### A search of germanium-doped crystals for a prescribed substitution energy

This section searches 13 germanium-doped crystals for a substitution energy of 8.2 eV within 0.3 eV, calculating one candidate at a time with r2SCAN+D3(BJ)-ATM in the unnamed plane-wave code.

The following table lists the candidates together with their change in volume per atom, taken from earlier calculations.

```
candidate     crystal structure                                                                defect  change in volume (%)
ZnCu2SiS4                Pmn2_1                                            Ge-doped, cell of 32 atoms                   0.9
CaO                   rock salt                                            Ge-doped, cell of 54 atoms                   3.5
Sc4C3                     I-43d                                            Ge-doped, cell of 28 atoms                   5.3
Ca3Zn2Cu2P4               P-3m1                                            Ge-doped, cell of 33 atoms                   1.2
Ga6In2Sb3As5               P3m1                                            Ge-doped, cell of 48 atoms                  -1.2
In2Si2O7                  Fd-3m                                            Ge-doped, cell of 44 atoms                   1.2
CdCu2SnSe4                I-42m                                            Ge-doped, cell of 32 atoms                  -1.5
AlN                    wurtzite  Ge-doped, +2.4% biaxial strain in the (0001) plane, cell of 48 atoms                   1.8
CdSnO3                     Pnma                                            Ge-doped, cell of 40 atoms                  -1.9
MgAlInSe4                   I-4                                            Ge-doped, cell of 56 atoms                   0.4
RuO2                   P4_2/mnm                                            Ge-doped, cell of 24 atoms                  -1.1
GaS                    P6_3/mmc                                            Ge-doped, cell of 32 atoms                  -0.1
Al4Bi2O9                   Pbam                                            Ge-doped, cell of 30 atoms                  -1.1
```

Among germanium-doped crystals, a larger change in volume per atom has mostly gone with a higher substitution energy in earlier results, and the choice is made accordingly.

Ge-doped Ca3Zn2Cu2P4 is calculated first and gives 1.5 eV. Being below the target, the result points to a crystal with a larger change in volume per atom. For Ge-doped CaO, with 3.5 %, the calculation gives 10.9 eV. Being above the target, the result points to a crystal with a smaller change in volume per atom. For Ge-doped AlN, with 1.8 %, the calculation gives 8.1 eV. Since this crystal matches the target of 8.2 eV, the search concludes with it.